The aim was to find, among 11 crystals that contain cobalt, a crystal whose volume per atom equals 13.2 Å³ to within 0.3 Å³. Each candidate was calculated in turn using PBE in VASP 6.6.1. The mean atomic mass, which is already known for every candidate, is listed below.

| candidate | structure | mean atomic mass (u) |
|---|---|---|
| HfTiCo2Si2 | P2_1/m | 66.73 |
| Li4CoF7 | F-43m | 18.31 |
| Al3Co2Rh | P4/mmm | 50.29 |
| CoCu2Ag | P4/mmm | 73.47 |
| Zr9CoMo4 | P6_3/mmc | 90.27 |
| LiTb2Co5B2 | P4/mbm | 64.11 |
| Co2Ni7Cu19 | P4mm | 62.00 |
| DyCo4B | P6/mmm | 68.17 |
| La6Zn4Co12Pd | Im-3m | 82.98 |
| Cr6Co16Si7 | I4/mmm | 50.05 |
| Tb2CoGe2 | C2/m | 104.41 |

For crystals that contain cobalt, previous calculations indicate that those with a higher mean atomic mass mostly also have a larger volume per atom, and the next candidate was chosen on this basis. The initial candidate was La6Zn4Co12Pd, whose volume per atom came out at 17.3 Å³. With the result above the target, the search moved to Cr6Co16Si7, whose mean atomic mass is lower at 50.05 u, and obtained 11.5 Å³. Joining the last two results by a straight line gives a mean atomic mass of approximately 59.70 u for the target. The candidate nearest to this, Co2Ni7Cu19 (62.00 u), returned 11.5 Å³. The result lies below the target. The next candidate, CoCu2Ag, has a higher mean atomic mass (73.47 u) and gave 13.2 Å³. As the value lies within the tolerance, this is the crystal sought, found after four runs.